For HfSn3S8 (C2/m), which biaxial strain in the (100) plane gives a minimum direct gap of 1.21 eV, to within 0.01 eV? Calculations with r2SCAN+D3(BJ), run in VASP, will tell us. The runs are restricted to 0, +0.5, +1 and +1.5 %, and no other settings can be used.

Starting at +0.5 %, we obtain 1.37 eV. Since the value is too high and one run cannot indicate the direction, we try +1 % next. This gives 1.29 eV. A straight line through the last two runs reaches the target at about +1.50 %. The nearest available setting is +1.5 %, which gives 1.21 eV. As this falls within the tolerance, we stop the search, having made three runs in total.